The share of Ge replaced by Si at which LiAlGe (half-Heusler) reaches the wanted Poisson's ratio

Our aim was to tune the share of Ge replaced by Si until the Poisson's ratio of LiAlGe (half-Heusler) came within 0.0004 of 0.1772. All runs were done in VASP with PBEsol. The runs were limited to 0, 25, 50, 75 and 100 %, so no other settings were available to us.

The first run, at 25 %, gives 0.1737.

Since this is too low and we do not yet know which way the value changes, we also ran 0 %, which gives 0.1719.

From a straight line through the last two runs we expect the target at about 74 %. The nearest setting is 75 %, giving 0.1772.

That is within the tolerance, so the search stops here.

Below is a table of all the runs mentioned above, kept in the order in which they were run.

| share replaced (%) | Poisson's ratio |
|---|---|
| 25 | 0.1737 |
| 0 | 0.1719 |
| 75 | 0.1772 |